Objective: find the pressure at which the density of H6C14SN2OF2 (P-1) reaches 1.80 g/cm³, within 0.02 g/cm³. Method: r2SCAN+D3(BJ) calculations in the unnamed plane-wave code. Only the settings 0, 1, 2, 3 and 4 GPa can be run.

Starting at 3 GPa, the calculation gives 1.93 g/cm³. Value so far: too high. Known behaviour: pressure raises the density. Next setting: 1 GPa, result 1.79 g/cm³. This satisfies the tolerance, so no further runs are needed. Total: two runs. Interpolating between the runs places the exact value of 1.80 g/cm³ near 1.14 GPa.